The aim is to find which of 10 crystals of space group P-42m has a density of 6.00 g/cm³, within 0.10 g/cm³. The density is calculated with PET-OMAD-S in UPET, one candidate at a time.

Each candidate's mean atomic mass is already available, as listed below.

```
candidate   mean atomic mass (u)
Al4Bi2SbAs                  90.3
Ga4AsPN2                    51.6
Li2VCuS4                    32.1
Si5Ge2C                     37.2
In4AsPN2                    74.1
B4AsPN2                     22.1
TaNbCu6S8                   57.0
Al4AsPN2                    30.2
AlGa6InN8                   42.0
MgZn5As4                    65.1
```

The choice is guided by earlier results for crystals of space group P-42m: where the mean atomic mass is higher, the density is mostly higher as well.

The first candidate is TaNbCu6S8, with a density of 4.73 g/cm³.

The value is below the target. A candidate with a higher mean atomic mass, In4AsPN2 at 74.1 u, gives 5.97 g/cm³.

This is within tolerance of the target, 6.00 g/cm³, so this crystal is the one sought. The search took two runs.